### Tuning the mean nearest-neighbour distance of Ru2Mo (C2/m) by strain along [100] under uniaxial stress

At which strain along [100] under uniaxial stress does the mean nearest-neighbour distance of Ru2Mo (C2/m) reach 2.6489 Å, within 0.0010 Å? I answer this question with calculations using r2SCAN in the unnamed code. Calculations are available only at the following settings: 0, +1, +2 and +3 %.

The run at 0 %, with which I began, gives 2.6268 Å. It is known that stretching a crystal usually moves its atoms apart. With the current value too low, this points me towards +1 %, where the result is 2.6414 Å. The last step went in the right direction but not far enough, so I moved further, to +2 %. This gives 2.6489 Å. This meets the target of 2.6489 Å within the tolerance, which concludes the search.